**Finding the share of In replaced by Ga that gives In5Sb3P2 (Imm2) a target volume per atom**

The target is a volume per atom of 24.6 Å³ for In5Sb3P2 (Imm2), with a tolerance of 0.3 Å³. We vary the share of In replaced by Ga and compute each setting with LDA in SIESTA. The setup permits runs at 0, 20, 60, 80 and 100 %. No intermediate or further settings enter the calculation.

We begin with a run at 20 %. It gives 29.0 Å³. Too high. A single run gives no direction, so we add a run at 0 %, which yields 30.1 Å³. A linear estimate from the last two runs places the target near 100 %. We run at 100 %, the closest setting available, and obtain 24.5 Å³. The value falls within the tolerance. We stop the search.